# A search among crystals that contain vanadium for a chosen formation energy

Here the question is which of 12 crystals that contain vanadium reaches a formation energy of -0.868 eV/atom, give or take 0.100 eV/atom. The formation energy is computed for one candidate at a time, with r2SCAN in VASP.

The following table collects the mean nearest-neighbour distance of the candidates, as obtained in earlier calculations.

| candidate | structure | mean nearest-neighbour distance (Å) |
|---|---|---|
| Zr2VWN4 | Cm | 2.1658 |
| V4GaO8 | F-43m | 1.8893 |
| Hf2VN3 | P-3m1 | 2.1749 |
| Ta2VN3 | P-6 | 2.0527 |
| TiVN2 | R-3m | 2.0831 |
| Ta2Nb2V3N7 | C2/m | 2.0593 |
| La2TiVO6 | Fm-3m | 2.1129 |
| Cs2SrV4O12 | P4/mmm | 1.8959 |
| NbVMo2O8 | P2/m | 1.9585 |
| VGe2 | I4/mmm | 2.6384 |
| VCu | CsCl type | 2.5435 |
| Hf6VSiC4 | P-6m2 | 2.3665 |

Among crystals that contain vanadium, a larger mean nearest-neighbour distance has mostly gone with a higher formation energy in earlier results. This guides which candidate to try next. TiVN2 is the first candidate. Its result is -1.589 eV/atom. The result is too low. Going to a larger mean nearest-neighbour distance leads us to Hf2VN3 (mean nearest-neighbour distance 2.1749 Å), with a result of -1.682 eV/atom. Hf2VN3 does not follow the rule of thumb, since its result lies further from the target. So the mean nearest-neighbour distance is not all that counts, and the search continues. Since the result is below the target, the next candidate should have a larger mean nearest-neighbour distance. We choose Hf6VSiC4 (2.3665 Å), which gives -0.831 eV/atom. The result is within the tolerance, so this is the crystal we were looking for.